The task is to find the strain along [100] under uniaxial stress at which GaInTeSe (Ima2) has a volume per atom of 28.49 Å³, within 0.02 Å³. Each trial is an r2SCAN calculation in VASP. Runs are available at -1, 0, +1 and +2 % only, so the answer must be sought among these settings.

We begin at 0 % and obtain 28.62 Å³.

It is known that stretching a crystal usually gives it more volume. With the present result too high, that points us towards -1 %, and the calculation there gives 28.49 Å³. The value is now close enough to 28.49 Å³, and no further runs are needed.